The search seeks, among 9 crystals of two elements, one with a band gap of 4.19 eV to within 0.20 eV, calculating each candidate in turn with PBEsol in Quantum ESPRESSO. The calculations use structures relaxed earlier with PBE.

Known values of mean atomic mass for the candidates are as follows.

| candidate | mean atomic mass (u) |
|---|---|
| FeCo3 (C2/m) | 58.16 |
| AgPt (R-3m) | 151.48 |
| SiPb (CsCl type) | 117.64 |
| TiO2 (P4_2/nmc) | 26.62 |
| SiO2 (I4_1/amd) | 20.03 |
| BSb (zinc blende) | 66.28 |
| Co3Ru (C2/m) | 69.47 |
| Y2O3 (P-3m1) | 45.16 |
| SiGe4 (I-4m2) | 63.72 |

Candidates are selected according to a trend among crystals of two elements: earlier results show that a higher mean atomic mass mostly goes with a smaller band gap.

The first calculation, of SiO2, yields 5.76 eV. To lower the result, Y2O3, with a higher mean atomic mass of 45.16 u, is calculated next: 4.08 eV. This crystal meets the criterion, and the search concludes after two runs.